This search looked for a band gap of 1.02 eV, within 0.08 eV, among 12 films that contain aluminium. The band gap was computed candidate by candidate with PBEsol in the unnamed code. For reference, the candidates' mean nearest-neighbour distances from earlier calculations were as follows.

```
candidate          crystal structure    film  mean nearest-neighbour distance (Å)
AlGaInP3(110)                 C222_1   5.3 Å                                2.364
ScAlIn2N4(010)                    Cm   5.1 Å                                1.955
Al5SbAs3P(11-20)                 R3m   8.1 Å                                2.432
Al3CoRhRu(010)                  Amm2   4.1 Å                                2.499
Al2Ga2SiO8(001)                 C2/m  22.4 Å                                1.782
AlCoAg(110)                     I4mm  10.2 Å                                2.450
TaAlO4(010)                     Pbcn  11.3 Å                                1.837
AlAgO2(10-10)               P6_3/mmc  10.0 Å                                1.931
TiNbAl2Ru4(11-20)               R-3m   8.6 Å                                2.551
Ga3AlN4(010)                      Cm   4.7 Å                                1.855
TiNbAlC(11-20)                 P-6m2   6.1 Å                                2.215
Al3In2P5(100)                   Imm2   4.0 Å                                2.338
```

The search drew on earlier results for films that contain aluminium, in which a larger mean nearest-neighbour distance mostly coincided with a smaller band gap.

1. Candidate 1, Al5SbAs3P(11-20), gave a band gap of 0.85 eV.
2. Too low. A smaller mean nearest-neighbour distance was sought, and Al3In2P5(100), at 2.338 Å, gave 1.98 eV.
3. The result lay above the target. The next candidate, AlGaInP3(110), had a larger mean nearest-neighbour distance (2.364 Å) and gave 1.04 eV.

The match was found here, after three runs.